The question is which biaxial strain in the (0001) plane gives ScGaInN3 (P3m1) a phonon-limited hole mobility at 300 K in the strained plane of 60.3 cm²/(V s), to within 1.0 cm²/(V s), and it is answered by PBEsol calculations in Quantum ESPRESSO 7.5. Mobilities combine HSE06 bands (VASP) with GGA electron–phonon couplings (Quantum ESPRESSO). Here the available settings are 0, +0.75, +1.5 and +2.25 %, and results exist for no others.

A first calculation at +2.25 % yields 40.8 cm²/(V s). We started at one end of the available settings, and the value there is too low. Only the settings on the opposite side can help, so the next run uses +0.75 % and yields 60.6 cm²/(V s). Since this lies within the tolerance of the target value, we stop here, having made two runs in total. By interpolation between the runs, the exact target of 60.3 cm²/(V s) corresponds to about +0.773 %.